**Mean nearest-neighbour distance of Co2Ni3Pd (P3m1) as a function of biaxial strain in the (0001) plane**

We search for the biaxial strain in the (0001) plane that brings the mean nearest-neighbour distance of Co2Ni3Pd (P3m1) to 2.4430 Å. The tolerance is 0.0020 Å. All runs use PET-OMat-S in UPET. Calculations can be done for -4.5, -3, -1.5 and 0 % and for no other setting.

The search begins with a run at 0 %, which gives 2.4758 Å. The current value is too high. The next setting follows from physics, because stretching a crystal usually moves its atoms apart. We choose -3 %. It yields 2.4615 Å.

The last step went the right way but not far enough. The next run goes further, to -4.5 %. It gives 2.4428 Å. This is within the tolerance of the target, 2.4430 Å. The search ends here, after three runs.